## Pressure as a route to a target mean nearest-neighbour distance in Ag (fcc)

Which pressure gives Ag (fcc) a mean nearest-neighbour distance of 2.80 Å, within 0.01 Å, is determined here by calculations with r2SCAN in the unnamed plane-wave code. Runs could be performed at 0, 5, 10, 15 and 20 GPa and at no other settings.

A first calculation at 0 GPa gives 2.90 Å. Here the value was too high, and pressure usually brings the atoms closer together. The next setting chosen on that basis was 5 GPa, giving 2.86 Å. Although the last step moved in the right direction, it fell short, and a run further on at 10 GPa gives 2.83 Å. On a straight line through the two latest results, the target falls at about 15.0 GPa, and the run at 15 GPa, the nearest available setting, gives 2.80 Å. Since this is within the tolerance of the target value, the search was complete after four runs.

All of the runs just described appear in the table below, arranged in the order they were performed.

```
pressure (GPa)  mean nearest-neighbour distance (Å)
0                                              2.90
5                                              2.86
10                                             2.83
15                                             2.80
```